# Tuning the density of PbTe (rock salt) by strain along [111] under uniaxial stress

Goal: the strain along [111] under uniaxial stress at which the density of PbTe (rock salt) reaches 8.337 g/cm³, within 0.004 g/cm³. Calculations use SG4 in VASP. The available settings are 0, +1.2, +2.4 and +3.6 %. No others can be run.

Run 1, at 0 %: 8.391 g/cm³. Stretching a crystal usually lowers its density. The value so far is too high. So +1.2 % is tried next. It gives 8.363 g/cm³. Drawing a straight line through the two latest runs points to about +2.3 %. So the next run is at +2.4 %, which gives 8.335 g/cm³. This lies within the tolerance. The search ends.